Which of the sheets that contain bismuth reaches a target ionisation energy

Among 12 sheets that contain bismuth, we look for a crystal whose ionisation energy equals 4.93 eV within 0.04 eV. Each candidate is calculated in turn with PBE+D3(BJ) in VASP 6.6.1.

We collect the mean nearest-neighbour distance of the candidates, taken from earlier calculations, in the following table.

```
candidate                        form  mean nearest-neighbour distance (Å)
Bi2Te2S                      3 layers                                 2.97
BiSbTeSe2     turned 180°, Se over Te                                 2.90
Bi2S3             parallel, S over Bi                                 2.78
BiSb3Te2Se4              single layer                                 2.85
InBiSe3                      2 layers                                 2.77
LaBiS2O                  single layer                                 2.51
BiClO                        3 layers                                 2.57
ZnBi2Se4                     2 layers                                 2.78
Bi3SbTe3Se3              single layer                                 2.93
Bi2Te3        turned 180°, Te over Te                                 3.09
Bi5SbTe9                     2 layers                                 3.07
Bi2Sb4Te3Se6             single layer                                 2.87
```

The choice follows a trend from earlier results for sheets that contain bismuth: those with a larger mean nearest-neighbour distance mostly show a lower ionisation energy.

A first calculation for Bi2S3 gives 6.12 eV. Since the result is too high, the next candidate has a larger mean nearest-neighbour distance. For Bi5SbTe9 (3.07 Å), we obtain 4.90 eV. This crystal meets the requirement, and no further candidates need checking.